### Finding the share of Ge replaced by Se at which GeO2 (rutile) reached a chosen lattice parameter a

This search looked for the share of Ge replaced by Se that gave GeO2 (rutile) a lattice parameter a of 4.3874 Å, within 0.0040 Å. The lattice parameter a was calculated with LDA, using CP2K 2026.2. Calculations could be done only for the settings 0, 6.25, 12.5 and 25 %, and no values between or beyond these were available.

A first run was made at 25 %. It gave 4.4548 Å. With the first result too high at the outermost setting, only one direction was left to search. I then ran 12.5 %, and it gave 4.4148 Å. The last two runs, joined by a straight line, pointed to about 3.9 %. Since the nearest available setting was 6.25 %, the run was made there. It gave 4.3900 Å. This result was close enough to the target of 4.3874 Å, and the search was stopped after three runs.